# Using biaxial strain in the (110) plane to steer AlAgSe2 (I-42d) toward a chosen maximum zone-centre phonon frequency without LO shift

Target: a maximum zone-centre phonon frequency without LO shift of 363.61 cm⁻¹ for AlAgSe2 (I-42d), with a tolerance of 2.00 cm⁻¹. The setting to vary is the biaxial strain in the (110) plane, and the calculations use PET-MAD-S 1.6 in UPET. Only the settings -3, -1.5, 0, +1.5 and +3 % are available, so the search is limited to these values.

The first run, at +1.5 %, gives 347.33 cm⁻¹. Since the value is too low and one run cannot tell the direction, we also run at −1.5 %. The result is 363.67 cm⁻¹. That is within the tolerance, and the search ends after two runs.